### Screening crystals of two elements for a given volume per atom

Search over 10 crystals of two elements for a volume per atom of 13.88 Å³, to within 0.90 Å³. Calculations: PBEsol+SOC in VASP, one crystal at a time. Each candidate's mean atomic mass, known beforehand, is listed below.

| candidate | structure | mean atomic mass (u) |
|---|---|---|
| MnAl3 | Fm-3m | 34.0 |
| CdS | rock salt | 72.2 |
| CdSe | zinc blende | 95.7 |
| PbI2 | CdI2 type | 153.7 |
| TlBr | CsCl type | 142.1 |
| AgBr | rock salt | 93.9 |
| K2Ir | antifluorite | 90.1 |
| SnTe | rock salt | 123.2 |
| CoO | zinc blende | 37.5 |
| SrCl2 | fluorite | 52.8 |

Earlier results for crystals of two elements show that those with a higher mean atomic mass mostly have a larger volume per atom. Used this to choose the next candidate.

Began with PbI2 and got 42.13 Å³. Too high, so next a crystal with a lower mean atomic mass: MnAl3 (mean atomic mass 34.0 u), which gives 13.61 Å³. This is the crystal sought (target 13.88 Å³). Search stopped after two runs.